Matching a set refractive index within crystals of space group R3m

Candidates: 9 crystals of space group R3m. Target: a refractive index of 2.6, within 0.1. Method r2SCAN, code unnamed, one candidate per run. The structures used here come from an earlier relaxation with PBEsol.

From earlier calculations, the band gap values are as follows.

```
candidate  band gap (eV)
Sr2ClF3             6.64
CsPbCl3             2.33
ZrHf2N4             1.13
Ge2SiN4             2.48
Ge2SnN4             1.39
Ba2ClF3             6.63
ScAlN2              3.48
Ca2ClF3             6.71
Pb2ClF3             4.38
```

Among crystals of space group R3m, a larger band gap mostly goes with a lower refractive index, according to earlier results. The search uses this.

Starting with Pb2ClF3 gives a refractive index of 1.9. Since the value is below the target, a candidate with a smaller band gap follows: Ge2SnN4, at 1.39 eV. Result: 2.6. This crystal meets the criterion, so no further candidates are checked.